Using PBE in GPAW, runs at several settings of thickness of a film with (110) faces are made until the electron affinity of CdO (zinc blende) lies within 0.03 eV of 5.35 eV. The crystal structures were relaxed beforehand with another method, LDA. Runs can be done only at 3.5, 7.1, 10.6 and 14.2 Å.

To begin, 7.1 Å is tried, giving 5.06 eV. The result lies below the target. To find the direction, a second run is made at 10.6 Å: 5.24 eV. Further in the same direction, at 14.2 Å, the result is 5.35 eV. That result is close enough to the target of 5.35 eV, and the search stops after three runs.